Searching crystals that contain rubidium for a target minimum direct gap

Using PBE in GPAW, we calculate the minimum direct gap of 12 crystals that contain rubidium one by one until we find a value within 0.10 eV of 1.37 eV. Keep in mind that the geometries come from an earlier relaxation with r2SCAN.

The mean atomic mass is already known for every candidate and is listed below.

| candidate | structure | mean atomic mass (u) |
|---|---|---|
| CsRbZrF6 | P-3m1 | 47.07 |
| Rb2TiCl6 | Fm-3m | 47.94 |
| Rb2LiVS4 | Fddd | 44.63 |
| Rb2ZrCl6 | Fm-3m | 52.76 |
| CsRbSiI5Br | Imm2 | 106.76 |
| Rb2SnCl6 | Fm-3m | 55.82 |
| Rb2SnI4BrCl | I4mm | 101.40 |
| Rb3AuO | Pm-3m | 93.87 |
| Rb3TaO8 | I-42m | 47.11 |
| RbInTe2 | I4/mcm | 113.87 |
| Rb2SnBr6 | Fm-3m | 85.45 |
| RbO | Immm | 50.73 |

We rely on a trend seen earlier for crystals that contain rubidium: where the mean atomic mass is higher, the minimum direct gap is mostly smaller. This helps decide which candidate comes next. Run 1: RbO, giving 1.98 eV. That is above the target, so the next candidate should have a higher mean atomic mass: Rb2SnCl6, whose mean atomic mass is 55.82 u. It gives 2.57 eV. With Rb2SnCl6, the value moved further from the target, which the rule of thumb did not predict. Mean atomic mass alone is not enough, so we keep searching. To bring the value down toward the target, we try a higher mean atomic mass. Rb2SnBr6, at 85.45 u, gives 1.30 eV. That meets the requirement, and this crystal is the one the search was after. The search took three runs.